Target: a band gap of 4.395 eV for K3InCl6 (Fm-3m), with a tolerance of 0.030 eV. We vary the pressure and calculate each case with r2SCAN in VASP. The settings we can actually compute are 0, 1.5, 3 and 4.5 GPa, and no others.

Starting from 3 GPa, we obtain 4.847 eV. That is too high. One run does not tell us which way to go, so we try 4.5 GPa next and get 5.037 eV. From the last two runs, a straight line gives about -0.6 GPa. Closest available is 0 GPa, which gives 4.397 eV. That is inside the tolerance. No further runs are needed.